Which of 15 crystals of four elements has a band gap of 3.309 eV, within 0.200 eV? The band gap is calculated for one candidate at a time. The calculations use B3LYP in VASP. A separate method was used for the structures. They were relaxed with PBEsol first. Each candidate comes with a known mean atomic mass. The values are listed here.

| candidate | structure | mean atomic mass (u) |
|---|---|---|
| Sr2HfSnO6 | P4/m | 56.8 |
| CaCdC2O6 | R-3 | 27.3 |
| In2Ag2Te3Se | C2 | 113.4 |
| Sc2TaNbO8 | Immm | 41.0 |
| TiSnPb2O6 | P4/mmm | 67.7 |
| Ca2WMoO8 | I-4 | 40.7 |
| Rb2CdI3Cl | Immm | 99.9 |
| HfTiPb2O6 | P4mm | 73.7 |
| Sc2AlGaO6 | R3 | 28.3 |
| Hf2SiGeO8 | I-4m2 | 48.8 |
| RbPbI2Br | P4/mmm | 125.3 |
| HfSi4GeN8 | F-43m | 34.0 |
| Sr2ZrTiO6 | Fm-3m | 41.0 |
| ZrTiPb2O6 | P4mm | 64.9 |
| ZnGaInTe4 | I-4 | 108.6 |

Earlier results for crystals of four elements show a trend. Those with a higher mean atomic mass mostly have a smaller band gap. This guides the choice.

1. The first candidate is Sc2TaNbO8. Its band gap comes out at 4.029 eV.
2. This lies above the target. A higher mean atomic mass should help. Sr2HfSnO6 is taken next, with a mean atomic mass of 56.8 u. The result is 5.529 eV.
3. This step went the wrong way. Sr2HfSnO6 was chosen for its mean atomic mass, but the result moved away. The mean atomic mass alone does not decide. The search continues. To bring the value down we choose a higher mean atomic mass: Rb2CdI3Cl has 99.9 u and gives 3.238 eV.

This crystal meets the target of 3.309 eV. The search is complete.